Problem: at which share of Al replaced by Ga does the refractive index of MgAl2O4 (R3m) reach 1.80, within 0.01? I answer this with r2SCAN calculations in the unnamed code. The settings available to me are 0, 25, 50, 75 and 100 %, and nothing in between.

I start at 0 %, which gives 1.72. I began with the setting at the end of the range. The value there is too low, so the remaining candidates all lie on one side, and I continue with 25 %, which gives 1.76. I draw a straight line through the last two results. It meets the target near 50 %, so I run at 50 %, the closest setting, and get 1.80. That is close enough to the target of 1.80, and I stop.